## Looking for the pressure that gives Mo2TeSe2S (Cm) the wanted lattice parameter c

Goal for Mo2TeSe2S (Cm): find the pressure at which its lattice parameter c reaches 5.6842 Å, within 0.0040 Å. We calculate this with PBE+D3(BJ) in VASP. The available settings are limited to 0, 1, 2 and 4 GPa, and the answer must be sought among these.

Run 1 at 4 GPa gives 5.6289 Å. The value so far is too low. Since pressure usually shortens the lattice parameters, the next run uses 2 GPa, which gives 5.6644 Å. A straight line through the last two runs hits the target at about 0.9 GPa. The nearest available setting is 1 GPa, which gives 5.6835 Å. That is within the tolerance, so the search stops here after three runs.